Calculations with G0W0@r2SCAN in VASP are used to find the strain along [010] under uniaxial stress at which SO2 (Aea2) attains a band gap of 7.065 eV, to within 0.008 eV. All structures had been relaxed with HSE06+D3 prior to the calculations reported here. Calculations are available only at the settings -2, -1, 0, +1 and +2 %.

At 0 %, the initial run gives 7.034 eV. The value is below the target, but one result cannot show how the setting should change. A second run at +2 % gives 7.113 eV. The last two runs, joined by a straight line, point to roughly +0.8 %. At +1 %, the closest setting that can be used, the result is 7.061 eV. The target of 7.065 eV is thereby met within the tolerance, and the search ends after three runs.